Searching crystals of space group R3m that contain carbon for a target longitudinal speed of sound

The longitudinal speed of sound of 11 crystals of space group R3m that contain carbon is calculated one by one with MACE-MPA-0 in MACE until one comes within 0.100 km/s of 8.068 km/s. The following table lists the mean nearest-neighbour distance of each candidate, taken from earlier calculations.

| candidate | mean nearest-neighbour distance (Å) |
|---|---|
| HfTiWC | 2.344 |
| Zr4HfCN4 | 2.285 |
| NbVPC | 2.206 |
| TaGaC2 | 2.030 |
| Si5Ge4C | 2.264 |
| TaSi7C8 | 1.917 |
| ZrHf4PC4 | 2.340 |
| Al8C4S3O | 1.993 |
| Si6GeSnC6 | 1.952 |
| Ti7TaC4 | 2.104 |
| ZrHf4C4N | 2.297 |

Since earlier results for crystals of space group R3m that contain carbon show that those with a larger mean nearest-neighbour distance mostly have a lower longitudinal speed of sound, the mean nearest-neighbour distance of each candidate offered a guide to where its longitudinal speed of sound would lie. The first candidate is Ti7TaC4, and its longitudinal speed of sound comes out as 6.287 km/s. The result lies below the target. The next candidate therefore has a smaller mean nearest-neighbour distance: TaSi7C8, at 1.917 Å, which gives 9.054 km/s. A straight line through the last two results puts the target at a mean nearest-neighbour distance of about 1.984 Å. Of the candidates left, Al8C4S3O comes nearest (1.993 Å), and it gives 7.743 km/s. According to a straight line through the last two results, a mean nearest-neighbour distance of about 1.974 Å should meet the target. The closest of the remaining crystals is Si6GeSnC6, with 1.952 Å, which gives 8.044 km/s. This is the crystal sought, since its result meets the target of 8.068 km/s.